Here is the question. Which of these 14 crystals of two elements has a Fermi velocity of 3.04 ×10⁵ m/s, within 0.30 ×10⁵ m/s? We calculate the Fermi velocity one candidate at a time, with LDA in Quantum ESPRESSO. One point on the geometry. The structures come from an earlier relaxation with r2SCAN.

For each candidate, the mean atomic mass is already known. Here it is:

| candidate | mean atomic mass (u) |
|---|---|
| Ag3Sb (Pmm2) | 111.3 |
| VMn3 (Cu3Au type) | 53.9 |
| HgPt3 (Cu3Au type) | 196.5 |
| MnIn2 (P4/mmm) | 94.9 |
| InAu3 (Pmm2) | 176.4 |
| MnAl2 (P4/mmm) | 36.3 |
| WN (wurtzite) | 98.9 |
| MnGa2 (P4/mmm) | 64.8 |
| KS (rock salt) | 35.6 |
| Ni3Ge (Cu3Au type) | 62.2 |
| TiNi3 (Cu3Au type) | 56.0 |
| PtIr (Cmmm) | 193.7 |
| NiSi (P6_3/mmc) | 43.4 |
| FeTe (NiAs type) | 91.7 |

Earlier results for crystals of two elements show a trend. Those with a higher mean atomic mass mostly have a higher Fermi velocity. We use this to guide the choice. Take WN first. It gives 3.90 ×10⁵ m/s. Too high. We move to FeTe, whose mean atomic mass is lower at 91.7 u. That gives 2.77 ×10⁵ m/s. This meets 3.04 ×10⁵ m/s within the tolerance. So the search has found its crystal.